We want to find the biaxial strain in the (0001) plane at which the density of ZnBeS2 (R3m) reaches 3.215 g/cm³, within 0.007 g/cm³. To answer this, we run calculations with MACE-MPA-0 in MACE. The calculations are possible at 0, +1, +2 and +3 % and at no other setting.

The first run, at 0 %, gives 3.318 g/cm³. The current value is too high, and stretching a crystal usually lowers its density. The next setting is therefore +2 %. It returns 3.219 g/cm³. The result falls within the tolerance, so no further run is needed.